Finding the biaxial strain in the (0001) plane at which V2SiC (R-3m) reaches a target Fermi velocity

The question: at which biaxial strain in the (0001) plane does the Fermi velocity of V2SiC (R-3m) reach 2.943 ×10⁵ m/s, within 0.006 ×10⁵ m/s? We answer it with PBEsol calculations in GPAW. Only 0, +0.75, +1.5 and +2.25 % can be used as settings.

First run: 0 %. Result: 2.846 ×10⁵ m/s. As the first run was made at an end of the range and fell short, there is just one direction left to explore. Trying +1.5 % gives 2.944 ×10⁵ m/s. This is within the tolerance. The search ends after two runs.